A formation energy of -0.772 eV/atom, with a tolerance of 0.100 eV/atom, is to be found among 11 crystals of space group I-4m2 that contain silicon. Each candidate is calculated separately with PBEsol in VASP.

From earlier calculations, volume per atom is available for every candidate and is given in the table below.

```
candidate   volume per atom (Å³)
HfVNiSi2                   14.26
HfCoNiSi2                  13.10
ZrCoRuSi2                  14.28
ZrSi2C3                    12.17
TiSi2SnO8                  10.19
Si2GeSn3                   27.33
NbAlSi2O8                   9.72
Ta3NbSi4C8                 12.24
Si4Ge5Sn                   22.54
TiPtRuSi2                  14.93
ZrSiGeSnO8                 11.29
```

For crystals of space group I-4m2 that contain silicon, earlier results show that a larger volume per atom mostly goes with a higher formation energy. This was used to guide the choice.

The first candidate is TiSi2SnO8, for which a formation energy of -2.560 eV/atom is obtained. The value is too low. A candidate with a larger volume per atom, TiPtRuSi2 at 14.93 Å³, was calculated next and yields -0.670 eV/atom. From a straight line through the two most recent results, a volume per atom of about 14.67 Å³ is expected to meet the target. ZrCoRuSi2, with 14.28 Å³, is nearest among those left and yields -0.834 eV/atom. The result lies within tolerance, so this is the crystal being searched for.